Candidates are taken from 12 films that contain silicon and calculated one by one with VASP 6.6.1 at the PBE level, until one has a work function within 0.050 eV of 4.015 eV. Values of the mean nearest-neighbour distance, known from earlier calculations, are:

```
candidate        crystal structure                    film  mean nearest-neighbour distance (Å)
BaSr2Si3(100)                    –  8 Å, Sr at the surface                                2.885
NiIrSi2(110)                Pmc2_1                   8.7 Å                                2.319
TiSiSn(001)                      –  7 Å, Sn at the surface                                2.593
NbWSi4(100)                   C2/m                   8.0 Å                                2.566
WSiN2(11-20)                  P3m1                   7.2 Å                                1.838
IrRuSi4(11-20)                R-3m                   6.0 Å                                2.410
NiRuSi2(100)                  P2_1                   4.6 Å                                2.372
TiSi(110)                        –  7 Å, Si at the surface                                2.516
GaMoSi(0001)                P3_212                   8.8 Å                                2.567
ZrNiSi2(100)                Pmn2_1                   5.8 Å                                2.452
ScTaRu2Si2(100)             Pmn2_1                   8.0 Å                                2.475
YTiSi(100)                  P4/nmm                   4.0 Å                                2.671
```

In earlier results for films that contain silicon, mean nearest-neighbour distance and work function mostly move in opposite directions: a larger mean nearest-neighbour distance means a smaller work function. This informs which candidate is tried.

The search starts with NbWSi4(100), which gives 4.274 eV. Above target. A candidate with a larger mean nearest-neighbour distance is taken: YTiSi(100), mean nearest-neighbour distance = 2.671 Å, giving 3.126 eV. Fitting a straight line to the last two points gives a mean nearest-neighbour distance of about 2.590 Å. TiSiSn(001), at 2.593 Å, is the nearest match left. It yields 4.048 eV. Search complete: this crystal meets 4.015 eV.